Using BLYP in SIESTA 5.4.2, we calculate the band gap of 11 crystals of space group P4/mmm that contain oxygen one by one until a value of 1.80 eV, within 0.10 eV, is found. The calculations start from structures previously relaxed with PBEsol. Below, each candidate is listed with its known mean atomic mass.

<table>
<tr><th>candidate</th><th>mean atomic mass (u)</th></tr>
<tr><td>BaAl2SnO6</td><td>41</td></tr>
<tr><td>KLaSn2O6</td><td>51</td></tr>
<tr><td>Ca2NiCuO6</td><td>30</td></tr>
<tr><td>Ca2CdNiO6</td><td>35</td></tr>
<tr><td>HfTiPb2O6</td><td>74</td></tr>
<tr><td>Ba2HfTiO6</td><td>60</td></tr>
<tr><td>BaHfAl2O6</td><td>47</td></tr>
<tr><td>Sr2HfTiO6</td><td>50</td></tr>
<tr><td>BaTiAl2O6</td><td>34</td></tr>
<tr><td>BaZrAl2O6</td><td>38</td></tr>
<tr><td>Ca2FeNiO6</td><td>29</td></tr>
</table>

Among crystals of space group P4/mmm that contain oxygen, a higher mean atomic mass mostly goes with a larger band gap, according to earlier results. The search uses this trend. As the first candidate, Sr2HfTiO6 has a band gap of 2.52 eV. Since the result exceeds the target, the next candidate has a lower mean atomic mass. This is BaZrAl2O6 (38 u), which gives 1.76 eV. With a result matching 1.80 eV, this crystal is the one sought, identified after two runs.